Using LDA in GPAW, we calculate the formation energy of 12 crystals that contain tin one after the other until one reaches -0.56 eV/atom within 0.09 eV/atom. Earlier calculations give the mean nearest-neighbour distance of each candidate, as the following table lists.

\begin{tabular}{lr}
\hline
candidate & mean nearest-neighbour distance (Å) \\
\hline
YPd2Sn (Heusler) & 2.8703 \\
ZnSnSe2 (R3m) & 2.5236 \\
Cd2SnS3 (P-3m1) & 2.7051 \\
Sc4CdSnC2 (P-6m2) & 2.4658 \\
KSnSb (P6\_3mc) & 3.0568 \\
LaTaSn2O6 (Fm-3m) & 2.1983 \\
HfSiSnO6 (P2) & 1.7497 \\
Au2SnBi (P-6m2) & 2.8102 \\
ZrSnPb2O6 (P4mm) & 2.1086 \\
TiSnPb2O6 (I4/m) & 2.0841 \\
SiGe2Sn (P-4m2) & 2.4625 \\
Si7Sn (P-43m) & 2.3803 \\
\hline
\end{tabular}

For crystals that contain tin, previous results indicate that mean nearest-neighbour distance and formation energy mostly rise together, so that a larger mean nearest-neighbour distance points to a higher formation energy. This serves as a guide in the search. We begin with ZrSnPb2O6, which gives -2.26 eV/atom. Too low a value calls for a larger mean nearest-neighbour distance. With 2.7051 Å, Cd2SnS3 fits, and its calculation yields -0.59 eV/atom. The result meets the target of -0.56 eV/atom, so this crystal is the one sought.